## Crystals with the zinc-blende structure: locating a crystal by its band gap

Calculations with revPBE in PySCF 2.15.1, done one candidate at a time, were used to find which of 10 crystals with the zinc-blende structure has a band gap of 1.25 eV, within 0.06 eV. Structures were not relaxed at this level but taken from a PBEsol relaxation.

Known beforehand for each candidate is its mean atomic mass:

```
candidate  mean atomic mass (u)
BAs                       42.87
ZnS                       48.72
AgCl                      71.66
WC                        97.93
SiGe                      50.36
InAs                      94.87
AlAs                      50.95
CdTe                     120.00
ZnTe                      96.49
HgS                      116.33
```

In crystals with the zinc-blende structure, the mean atomic mass and band gap have mostly moved in opposite directions in earlier results: a higher mean atomic mass, a smaller band gap. That is used to pick the next candidate.

1. First candidate: WC, with a band gap of 0.00 eV.
2. Too low. Moving to a lower mean atomic mass, I ran SiGe (mean atomic mass 50.36 u) and got 0.62 eV.
3. Below target, so the next candidate has a lower mean atomic mass: BAs at 42.87 u. It gives 1.26 eV.

This crystal meets the target within the tolerance. Total: three runs.